**Searching crystals of two elements for a wanted density**

I looked for a density of 15.556 g/cm³, within 0.500 g/cm³, among 12 crystals of two elements. Each candidate was calculated in turn, using PET-MAD-S 1.6 in UPET. The table lists the mean atomic mass of each candidate. These values were known beforehand.

```
candidate	structure	mean atomic mass (u)
PtBi2	CdI2 type	204.3
TiAs	NiAs type	61.4
PdSn	P6/mmm	112.6
Na3Bi	P6_3/mmc	69.5
Au3Pd	Pmmn	174.3
LiAu4	R-3m	159.0
Zn2Sn	antifluorite	83.2
AlP	NiAs type	29.0
MgSc2	P6_3/mmc	38.1
TiGe	zinc blende	60.2
CaMg3	Fm-3m	28.2
RbH	rock salt	43.2
```

I chose by mean atomic mass. In earlier results for crystals of two elements, crystals with a higher mean atomic mass mostly have a higher density.

I started with Au3Pd, which gave 16.898 g/cm³. The value was too high, so the next candidate needed a lower mean atomic mass. LiAu4 has 159.0 u. Its result was 15.661 g/cm³. That matches 15.556 g/cm³ within the tolerance. This is the one. It took two runs.